The question is which biaxial strain in the (001) plane gives TaW2Mo2 (C2/m) a volume per atom of 16.344 Å³, to within 0.020 Å³. I answered it with r2SCAN calculations in VASP. Runs are only available at -0.8, 0, +0.8 and +1.6 %.

First run at 0 %, result 16.206 Å³. Stretching a crystal usually gives it more volume. With the current value too low, that points to +1.6 %, and the run there gives 16.483 Å³. A straight line through the last two runs reaches the target at about +0.80 %. The nearest available setting is +0.8 %, which gives 16.340 Å³. That is within the tolerance, so the search stops here.